The question is which of 14 crystals of space group R-3m has a minimum direct gap of 6.795 eV, within 0.200 eV. We calculate the minimum direct gap one candidate at a time with HSE06 in VASP 6.6.1. All structures used here come from an earlier relaxation with rev-vdW-DF2.

Here is the known mean atomic mass for every candidate.

| candidate | mean atomic mass (u) |
|---|---|
| SnPbBr4 | 107.6 |
| BaSnCl4 | 66.3 |
| PbBi2Se4 | 134.4 |
| ZnSnS2 | 62.1 |
| La2GeI2 | 120.8 |
| SnPbI4 | 138.9 |
| MgCl2 | 31.7 |
| HgCl2 | 90.5 |
| CdCl2 | 61.1 |
| SnPbCl4 | 78.0 |
| PbBi2Te4 | 162.2 |
| GeBi2Te4 | 143.0 |
| GeSnSb4Te8 | 121.4 |
| AlSiTe | 60.9 |

Among crystals of space group R-3m, those with a higher mean atomic mass mostly have a smaller minimum direct gap, judging by earlier results. That shapes which candidate we try.

First up is HgCl2, with a minimum direct gap of 3.385 eV. Too low. Next is MgCl2, whose mean atomic mass is lower at 31.7 u, and it gives 6.909 eV. This is the crystal we were looking for, so the search stops after two runs.